Calculations with MACE-MPA-0 in MACE were used to determine at which pressure the volume per atom of Zr3HfN4 (P-3m1) came to 11.760 Å³, within 0.030 Å³. Runs were possible at 0, 4, 8 and 12 GPa and at no intermediate or further settings.

At 0 GPa, the first run gave 12.115 Å³. Because pressure lowers the volume per atom, and the value obtained so far was too high, the appropriate next setting was 4 GPa. It gave 11.920 Å³. A linear estimate from the last two runs put the target at about 7.3 GPa, so the next run was made at the nearest available setting, 8 GPa. It gave 11.740 Å³. This was within the tolerance, and the search ended there.